The aim is to find the biaxial strain in the (100) plane for which NbRu2Mo (P4/mmm) has a volume per atom of 14.832 Å³, with a tolerance of 0.020 Å³. Each run is a calculation with PBEsol in CP2K 2026.2. Calculations are available only at the following settings: -0.75, 0, +0.75 and +1.5 %.

A first calculation at +1.5 % yields 15.192 Å³.
At this point the result is too high. It is known that stretching a crystal usually gives it more volume. The search therefore continues with 0 %, and the value becomes 14.958 Å³.
A straight line through the last two runs reaches the target at about −0.81 %. The nearest setting available is −0.75 %, which gives 14.842 Å³.
Since this is within the tolerance, the search is complete.